Calculations with r2SCAN in VASP serve to locate the biaxial strain in the (010) plane at which NiCu4AgSn2 (Pm) reaches a density of 9.227 g/cm³, within 0.010 g/cm³. Runs are possible at -0.8, 0, +0.8 and +1.6 % only, so the answer has to be one of these settings.

The first run, at 0 %, gives 9.381 g/cm³. It is known that stretching a crystal usually lowers its density. With the current value too high, this points to +1.6 %, and the result there is 9.230 g/cm³. Here the target of 9.227 g/cm³ is met within the tolerance, after two runs in total.